We calculate the density of 9 crystals of space group R3m that contain sulfur one by one with PBEsol in VASP until one lands within 0.100 g/cm³ of 3.760 g/cm³.

The table below lists the known mean atomic mass of each candidate.

| candidate | mean atomic mass (u) |
|---|---|
| Cd5Hg2TeS6 | 91.66 |
| Na2Li2SeS | 28.48 |
| Cs4SnTe3S | 118.36 |
| ScAgSeS | 65.96 |
| Tl3AsS3 | 112.03 |
| Cs4SnTeS3 | 97.13 |
| Cd2Cu3Se2S3 | 66.96 |
| Li3TaSe3S | 58.84 |
| Mg4Cd3Se3S4 | 57.11 |

The choice draws on earlier results for crystals of space group R3m that contain sulfur: where the mean atomic mass is higher, the density is mostly higher as well.

The search begins with Cd2Cu3Se2S3. Its density comes out at 5.288 g/cm³. To bring the value down, we pick a crystal with a lower mean atomic mass, Na2Li2SeS at 28.48 u. It gives 2.282 g/cm³. Fitting a straight line to the last two points gives a mean atomic mass of roughly 47.40 u. Of the remaining crystals, Mg4Cd3Se3S4 comes closest at 57.11 u. It yields 3.799 g/cm³. The result lies within the tolerance, so this is the crystal we look for, found after three runs.